The goal is a density of 5.586 g/cm³ for B2SbAs (R3m), give or take 0.020 g/cm³. The question is what biaxial strain in the (11-20) plane gets there. We use PET-MAD-S 1.6 calculations in UPET to find out. Runs were possible at a fixed set of settings only. These were 0, +1.5, +3 and +4.5 %.

A first calculation at 0 % gives 5.713 g/cm³. The current value is too high. Here the physics helps, since stretching a crystal usually lowers its density. The next setting is therefore +3 %. It gives 5.435 g/cm³. A straight line through the last two runs hits the target at about +1.4 %. The nearest available setting is +1.5 %. It gives 5.574 g/cm³. That meets the target of 5.586 g/cm³, so the search is over.